### Selecting from crystals that contain magnesium by mean nearest-neighbour distance

The task: find which of 13 crystals that contain magnesium reaches a mean nearest-neighbour distance of 2.5565 Å, within 0.0400 Å, calculating one candidate at a time with PBEsol+D3 in SIESTA 5.4.2. The mean atomic mass of each candidate is already known:

```
candidate,structure,mean atomic mass (u)
MgZnI4,P2/m,100
NaMgF3,cubic perovskite,21
MgZnBr4,P2/m,68
SrMgSe2,R-3m,67
MgZnCl4,C2/m,39
Mg4TeS3,P3m1,40
MgZnCl4,P2/m,39
Ca2MgHgI2N2,Cmm2,73
MgB2Br8,P-3m1,62
MgGa2GeN4,Pmm2,37
MgZn2O3,Imm2,34
MgCd2Te3,P3m1,105
MgZnSe2,R3m,62
```

Earlier results for crystals that contain magnesium show that those with a higher mean atomic mass mostly have a larger mean nearest-neighbour distance. This guides the choice.

First comes MgGa2GeN4, which gives 1.8925 Å.

The value is too low, so MgZnI4 is tried next for its higher mean atomic mass of 100 u. It gives 2.8486 Å.

Through the last two results, a straight line meets the target near a mean atomic mass of 81 u. Ca2MgHgI2N2, with 73 u, is closest of those left and gives 2.3316 Å.

After three runs, the search ends without a match. The mean atomic mass sought lies between 73 u and 100 u, and none of the remaining candidates has a value there. The nearest was Ca2MgHgI2N2's, at 2.3316 Å.